The task is to find the pressure at which the lattice parameter a of Ge5Sn3 (Pm) reaches 6.0634 Å, within 0.0040 Å. vdW-DF-cx calculations in SIESTA 5.4.2 provide the answer. The setup permits calculations at 0, 0.5, 1 and 2 GPa and at no other settings.

The search begins at 1 GPa, which gives 6.0451 Å. The current result is too low, and pressure usually shortens the lattice parameters. The search therefore tries 0 GPa next and obtains 6.0824 Å. From the last two runs, a linear estimate gives about 0.51 GPa. The closest setting is 0.5 GPa, and it gives 6.0636 Å. This lies within the tolerance around the target of 6.0634 Å, so the search stops after three runs.